Task: search 9 crystals that contain magnesium for a bulk modulus of 157.48 GPa within 4.00 GPa, running PBE in VASP for one candidate at a time. Below, formation energy for each candidate, taken from earlier calculations.

| candidate | formation energy (eV/atom) |
|---|---|
| Mg5Cd (C2/m) | −0.0440 |
| BaNa2MgPNO8 (P3) | −1.9108 |
| CaMgRh4O8 (F-43m) | −1.3369 |
| Mg4ZnS5 (I4/m) | −1.2379 |
| Mg3ZnO4 (R-3m) | −2.3714 |
| Mg4TiN4 (P-43m) | −0.6054 |
| MgZnSiO4 (Imma) | −2.3448 |
| MgZnSiGeO6 (R3) | −2.1311 |
| CaMgZnN2 (P2/c) | −0.6028 |

Use the trend found earlier for crystals that contain magnesium: a higher formation energy mostly means a lower bulk modulus. The search begins with Mg4TiN4, giving 126.88 GPa. To bring the value up, we choose a lower formation energy. Mg4ZnS5 has −1.2379 eV/atom and gives 76.58 GPa. With Mg4ZnS5, the result departs from the target despite the rule of thumb. Formation energy is therefore not everything, and we proceed. Since the value is too low, Mg3ZnO4 follows, its formation energy being lower at −2.3714 eV/atom. It yields 155.37 GPa. This crystal meets the tolerance and ends the search.